This search looked among 11 films with (110) faces for one with an ionisation energy of 5.3 eV, within 0.1 eV. Candidates were calculated one after another using LDA in GPAW.

Before the search, the band gap of each candidate was already known from earlier calculations:

```
candidate      crystal structure                     film  band gap (eV)
Si4SeO7(110)                   –  12 Å, Se at the surface            2.4
CsCl(110)              CsCl type                   16.8 Å            4.6
KNa2AgH4(110)                  –  10 Å, Ag at the surface            1.0
MgO(110)             zinc blende                    6.4 Å            2.9
CdSe(110)              rock salt                    4.0 Å            0.7
Si(110)                  diamond          5.8 Å, H-capped            1.4
GaP(110)             zinc blende                    7.7 Å            1.1
SiS2(110)                  I-42d                    5.7 Å            2.0
ZnTe(110)            zinc blende                    8.5 Å            1.9
CaF2(110)               fluorite                    3.8 Å            6.2
ZrHfO4(110)               I4_1/a                    3.5 Å            3.6
```

Among films with (110) faces, a larger band gap mostly went with a higher ionisation energy in earlier results, and the search made use of this.

1. The search began with ZrHfO4(110), whose ionisation energy came out as 6.3 eV.
2. Being too high, this pointed to a crystal with a smaller band gap. The choice was ZnTe(110), with 1.9 eV, and it gave 5.3 eV.

This was the crystal that had been looked for, and the search ended after two runs.